Screening crystals of space group Imma for a chosen volume per atom

We are looking among 12 crystals of space group Imma for one with a volume per atom of 12.18 Å³, give or take 0.40 Å³. Each candidate is calculated separately with MACE-MPA-0 in MACE 0.3.16. The mean atomic mass of each candidate is already known and listed here.

| candidate | mean atomic mass (u) |
|---|---|
| ZrVMn | 65.70 |
| Mg2SnO4 | 33.05 |
| CuAgO4 | 39.24 |
| LaAu2 | 177.62 |
| TiTaAl4 | 56.12 |
| Cd2SnO4 | 58.22 |
| ZrCrAgS4 | 54.19 |
| AlCoGe | 52.85 |
| MoSnSe4 | 88.42 |
| HfVMn | 94.79 |
| BaLiCuO2 | 47.96 |
| TiVMn | 51.25 |

Earlier results for crystals of space group Imma show that those with a higher mean atomic mass mostly have a larger volume per atom. We use this to choose the next candidate.

For Cd2SnO4, the first candidate, the volume per atom is 14.55 Å³. Too high, which points to a lower mean atomic mass. CuAgO4, at 39.24 u, gives 14.26 Å³. Since that is too high, we choose Mg2SnO4, with a lower mean atomic mass of 33.05 u, and obtain 11.96 Å³. That matches the target 12.18 Å³ within the tolerance, so this is the crystal we wanted.